The task is to find, among 9 crystals of space group R3c, one whose lattice parameter a equals 5.192 Å within 0.020 Å. Calculations with CHGNet 0.3.0 in the chgnet package are done one candidate at a time. The table gives the mean atomic mass of each candidate. These values are known in advance.

| candidate | mean atomic mass (u) |
|---|---|
| NaTaO3 | 50.4 |
| AlFeO3 | 26.2 |
| BiFeO3 | 62.6 |
| GaInO3 | 46.5 |
| VMnO3 | 30.8 |
| LiNbO3 | 29.6 |
| TiVO3 | 29.4 |
| LiTaO3 | 47.2 |
| FeSbO3 | 45.1 |

The choice is guided by a trend. For crystals of space group R3c, those with a higher mean atomic mass mostly show a larger lattice parameter a. First, BiFeO3 is calculated. Its lattice parameter a is 5.633 Å. This is too high. The next candidate should have a lower mean atomic mass. We take VMnO3, with a mean atomic mass of 30.8 u. It gives 5.227 Å. A straight line through the two latest results suggests a mean atomic mass of about 28.1 u. Since TiVO3 lies nearest, at 29.4 u, it is calculated next. The value is 5.180 Å. The search is complete after three runs. This is the crystal sought.